Search among films that contain iodine for a target surface energy

Among 12 films that contain iodine, one with a surface energy of 0.18 J/m² within 0.01 J/m² is searched for. Each candidate is calculated in turn with PBEsol using VASP. The mean nearest-neighbour distance of each candidate is known from earlier calculations and is listed below.

| candidate | crystal structure | film | mean nearest-neighbour distance (Å) |
|---|---|---|---|
| Cu2IN(100) | C2 | 9.3 Å | 1.983 |
| Cd2PI(11-20) | P3m1 | 10.9 Å | 2.567 |
| Hg2AsI(11-20) | R3m | 6.7 Å | 2.589 |
| Rb3I2Br(110) | P4/mmm | 6.0 Å | 3.553 |
| Cd2P3I(001) | C2/c | 7.4 Å | 2.458 |
| CsTlICl(110) | P4mm | 3.4 Å | 3.104 |
| AgI(110) | rock salt | 8.5 Å | 2.836 |
| SbTe2I(001) | Pmma | 17.0 Å | 2.897 |
| PtI2(110) | P2_1/c | 10.3 Å | 2.588 |
| Ca2IN(11-20) | R-3m | 3.8 Å | 2.464 |
| CaI2(001) | Pnnm | 13.7 Å | 3.025 |
| RbKIBr(110) | P4/mmm | 3.5 Å | 3.459 |

The choice is guided by a trend seen in earlier results for films that contain iodine: as the mean nearest-neighbour distance rises, the surface energy mostly falls.

The first candidate is Rb3I2Br(110), with a surface energy of 0.14 J/m². Since the value is too low, RbKIBr(110) is calculated next for its smaller mean nearest-neighbour distance of 3.459 Å. The result is 0.11 J/m². Contrary to the rule of thumb, RbKIBr(110) lies further from the target, which shows that the mean nearest-neighbour distance alone does not decide. The search goes on. Since the value is too low, CsTlICl(110) is calculated next for its smaller mean nearest-neighbour distance of 3.104 Å. The result is 0.11 J/m². This is too low, so a crystal with a smaller mean nearest-neighbour distance is taken next: SbTe2I(001), with 2.897 Å. It gives 0.18 J/m². The crystal sought is thus identified after four runs.